## The change in volume per atom of TiGeO4 (F-43m) as a function of pressure

At which pressure does TiGeO4 (F-43m) reach a change in volume per atom of -3.94 %, within 0.20 %? We answer this with rigid-ion Morse calculations in LAMMPS. We can run at 1.5, 3, 4.5 and 6 GPa only.

First, at 1.5 GPa: -1.40 %.

Since the opening run used a limiting setting and its value was too high, only one side is left to try. Running 4.5 GPa next gives -3.92 %.

That is close enough to the target of -3.94 %, and the search stops here.